The question is at which number of layers the minimum direct gap of BAs (P3m1) reaches 1.39 eV, within 0.02 eV. Calculations with GLLB-SC in GPAW answer it. These calculations start from structures relaxed with rev-vdW-DF2. Runs are available only at 1, 2, 3 and 4 layers.

The first run, at 4 layers, gives 1.05 eV. The opening run used the extreme setting at one end. Its result was too low. So the search moves inward to 3 layers. This gives 1.08 eV.

The result moved the right way, not far enough. The search goes on to 2 layers, which gives 1.19 eV. The last step went the right way, but not far enough. The next run is at 1 layer, further on. It gives 1.39 eV. With this, the target is reached. Four runs were needed in total.